**Co2Sn3Pb (Fmm2): pressure required for a target lattice parameter a**

Runs with PBEsol in GPAW are used to locate the pressure at which the lattice parameter a of Co2Sn3Pb (Fmm2) equals 5.39 Å, within 0.01 Å. Settings that can be run are limited to 0, 2, 4, 6 and 8 GPa.

Run 1, at 0 GPa, gives 5.46 Å. Current value: too high. Since pressure usually shortens the lattice parameters, the next setting is 2 GPa. Result: 5.42 Å. A linear estimate gives about 3.5 GPa. Run at 4 GPa, nearest possible: 5.39 Å. The target was 5.39 Å, and this result is within tolerance. Done.